Selecting a crystal by its volume per atom from among crystals that contain oxygen

Which of the 9 crystals that contain oxygen reaches a volume per atom of 12.8 Å³, within 0.3 Å³? The candidates are calculated in turn with PBE, using VASP. Each candidate's mean atomic mass is available beforehand and is shown in the table.

```
candidate	mean atomic mass (u)
Sr2TaSnO6 (Fm-3m)	57.09
MnCoO2 (R-3m)	36.47
Cs3As5O9 (P31m)	53.96
Ca4SnPbO8 (P2/m)	43.87
CoRuO3 (R3c)	41.60
HfSi2PbN4O2 (P1)	52.99
ScAlO3 (R3m)	23.99
Ba3TiO5 (I4/mcm)	59.98
Na3LiNb4O12 (R3)	31.98
```

In earlier results for crystals that contain oxygen, the mean atomic mass and the volume per atom mostly rise together: a higher mean atomic mass goes with a larger volume per atom. This is used to select the next candidate.

We begin with HfSi2PbN4O2, which gives 14.8 Å³. The result exceeds the target. The next candidate therefore has a lower mean atomic mass: Ca4SnPbO8 (43.87 u), which gives 13.9 Å³. From the last two results, a linear estimate places the target near a mean atomic mass of 32.72 u. Na3LiNb4O12, with 31.98 u, is the nearest candidate left and gives 12.8 Å³. The result falls within the tolerance, and the search among the crystals stops here after three runs.